### Picking a crystal from crystals that contain oxygen by its mean nearest-neighbour distance

The question is which of 11 crystals that contain oxygen has a mean nearest-neighbour distance of 1.8728 Å, within 0.0200 Å. I calculated candidates one at a time using rigid-ion Morse in LAMMPS. Known mean atomic mass of the candidates:

```
candidate,mean atomic mass (u)
ZnO (P4_2/mnm),40.69
SrZrFe2O6 (R32),38.65
ZnGeO3 (C2/c),37.20
BaGeO3 (P6_3/mmc),51.59
Ti2SiGeO8 (C2/m),27.04
TiSiO4 (R-3m),23.32
CaTi2ZnO6 (P4/mmm),29.72
ZrTiO4 (Pmc2_1),33.85
TiSi2SnO8 (P-4m2),29.23
MgZn3O4 (Pm-3m),35.56
SnSiO4 (P-3m1),35.13
```

I chose the next candidate using a trend from earlier results for crystals that contain oxygen: where the mean atomic mass is higher, the mean nearest-neighbour distance is mostly larger as well.

For CaTi2ZnO6, the first one I calculated, the mean nearest-neighbour distance is 2.0729 Å. To bring the value down I chose Ti2SiGeO8, with a lower mean atomic mass (27.04 u). It gives 1.8654 Å. That matches the target of 1.8728 Å within the tolerance, so this crystal is the one, found after two runs.